# On finding a specified minimum direct gap among crystals of space group Pmc2_1

One of 8 crystals of space group Pmc2_1 is to be identified whose minimum direct gap comes to 3.247 eV, within 0.090 eV. The candidates are calculated in turn with LDA in Quantum ESPRESSO. For all candidates the mean atomic mass is available in advance. It is listed below.

| candidate | mean atomic mass (u) |
|---|---|
| GaAlP2 | 39.7 |
| GaAlAs2 | 61.6 |
| GaAlN2 | 31.2 |
| CsGe3P3 | 63.4 |
| KGe3P3 | 50.0 |
| NaGe3P3 | 47.7 |
| LiGe3P3 | 45.4 |
| HfTiO4 | 48.4 |

For crystals of space group Pmc2_1, previous calculations indicate that the minimum direct gap is mostly smaller where the mean atomic mass is higher. The candidates are selected on this basis.

1. LiGe3P3 is calculated first and gives 1.001 eV.
2. The value lies below the target. Choosing a lower mean atomic mass, the next candidate is GaAlN2 at 31.2 u, giving 3.208 eV.

This is the crystal that was looked for, and the search stops here.